Target: a density of 5.80 g/cm³ for TiW2MoS8 (P3m1), within 0.01 g/cm³, to be reached by adjusting the strain along [11-20] under uniaxial stress. Runs use optB88-vdW in CP2K. Runs are possible only at -3, -1.5, 0, +1.5 and +3 %.

The first run, at 0 %, gives 5.75 g/cm³. Stretching a crystal usually lowers its density. With the current value too low, that points to −3 %, which gives 5.85 g/cm³. A straight line through the last two runs reaches the target at about −1.5 %. The nearest available setting is −1.5 %, which gives 5.80 g/cm³. The search ends with this run, as the result lies within the tolerance.